**Picking out a crystal of wanted band gap from crystals that contain oxygen**

We search 11 crystals that contain oxygen for one with a band gap of 6.2 eV, within 0.2 eV, computing candidates one by one with r2SCAN in VASP. For guidance, the known mean atomic mass of every candidate is listed here.

| candidate | structure | mean atomic mass (u) |
|---|---|---|
| PbO | Amm2 | 111.6 |
| SnO | NiAs type | 67.4 |
| SrMg2O3 | I4/mmm | 30.7 |
| CeO2 | Immm | 57.4 |
| NiO2 | Fd-3m | 30.2 |
| Cs2VO2 | I4/mmm | 69.8 |
| SiO2 | I4/mmm | 20.0 |
| CoO | wurtzite | 37.5 |
| KTaO3 | R-3m | 53.6 |
| TiO2 | Pbca | 26.6 |
| SiO2 | Im-3m | 20.0 |

Among crystals that contain oxygen, a higher mean atomic mass has mostly gone with a smaller band gap in earlier results, and the search uses this as a guide.

Starting from CoO, the calculated band gap is 0.0 eV.

Since the result falls short, the next pick has a lower mean atomic mass: SiO2 (I4/mmm) at 20.0 u, yielding 6.1 eV.

That matches the target of 6.2 eV, and the search among crystals stops here.